Tuning the volume per atom of Mg2Cd2P2BrCl (C2) by strain along [010] under uniaxial stress

For Mg2Cd2P2BrCl (C2), we look for the strain along [010] under uniaxial stress that gives a volume per atom of 28.999 Å³ within 0.006 Å³, using PBE calculations in VASP 6.6.1. The setup permits runs at 0, +0.5, +1 and +1.5 %. No intermediate or further settings enter the calculation.

We start at 0 % and obtain 28.867 Å³.
The current value is too low. Since stretching a crystal usually gives it more volume, the search moves to +1 %, which gives 28.954 Å³.
From a linear estimate through the last two points, the target lies at about +1.52 %. At the nearest setting, +1.5 %, we find 28.997 Å³.
This is close enough to the target of 28.999 Å³, and the protocol ends after three runs.